The question: which of 13 films that contain nitrogen has a band gap of 1.352 eV, within 0.090 eV? The band gap is calculated with r2SCAN in the unnamed plane-wave code, for one candidate at a time.

Below is the mean nearest-neighbour distance for each candidate. These values come from earlier calculations.

| candidate | crystal structure | film | mean nearest-neighbour distance (Å) |
|---|---|---|---|
| MgSiN2(11-20) | P3m1 | 6.2 Å | 1.7553 |
| Y2ScGaN4(11-20) | R3m | 6.6 Å | 2.0729 |
| TaMoCN(11-20) | P3m1 | 5.9 Å | 2.0664 |
| Hf3N2(11-20) | R-3m | 8.0 Å | 2.1462 |
| ScAlGaN3(11-20) | P3m1 | 6.4 Å | 1.8857 |
| Y3In2N5(11-20) | R-3m | 6.9 Å | 2.2130 |
| Si3N4(0001) | P6_3/m | 7.3 Å | 1.6722 |
| Nb2CN(11-20) | R-3m | 7.9 Å | 2.1023 |
| Sc2GaN3(100) | Cmc2_1 | 10.7 Å | 2.0033 |
| Ca2VN3(001) | C2/c | 5.7 Å | 1.9526 |
| Hf6Al2CN(110) | C2/m | 12.7 Å | 2.3296 |
| GaInN2(010) | R-3m | 4.8 Å | 2.1327 |
| ZrTi4N5(001) | I4/m | 8.6 Å | 2.0412 |

Earlier work on films that contain nitrogen helps here. In those crystals, the band gap mostly falls as the mean nearest-neighbour distance rises. So we pick candidates accordingly. We begin with Hf3N2(11-20). It gives 0.000 eV. A smaller mean nearest-neighbour distance should bring the value up. So we try Ca2VN3(001), at 1.9526 Å. The result is 1.865 eV. Drawing a straight line through the last two results suggests a mean nearest-neighbour distance of about 2.0059 Å. Next is Sc2GaN3(100), which comes nearest with 2.0033 Å. It returns 1.391 eV. The search ends here. This crystal is the one.